The aim is to find the share of As replaced by Sb that brings the volume per atom of Al4As3P (Pmm2) to 23.2 Å³, to within 0.3 Å³. Calculations use PBEsol in VASP 6.6.1. We can run at 0, 33.3, 66.7 and 100 % only.

The first run, at 100 %, gives 26.8 Å³. Starting from an extreme setting left just one direction open once the first value proved too high. Next in line is 33.3 %, which yields 23.7 Å³. Not far enough yet. The next run, at 0 %, yields 22.3 Å³. No setting reaches the target. 0 % and 33.3 % are neighbours, and 23.2 Å³ lies between their results, yet neither falls within the tolerance. The closest is 33.3 %, with 23.7 Å³, and a straight line between the two results meets the target at about 21 %.